Sought: the strain along [010] under uniaxial stress at which Y2TaNbO8 (C2) has a uniaxial stress of 2.778 GPa, within 0.600 GPa. Calculations with r2SCAN in VASP. Calculations can be run at -3, -1.5, +1.5 and +3 % and at no other settings.

Run 1 at −3 %: −6.545 GPa. The result is too low, and more stretching needs more tensile stress. The search therefore continues with −1.5 %, giving −3.072 GPa. A straight line through the last two runs reaches the target at about +1.0 %. The nearest available setting, +1.5 %, gives 3.021 GPa. That matches 2.778 GPa within tolerance, and the search stops here, after three runs.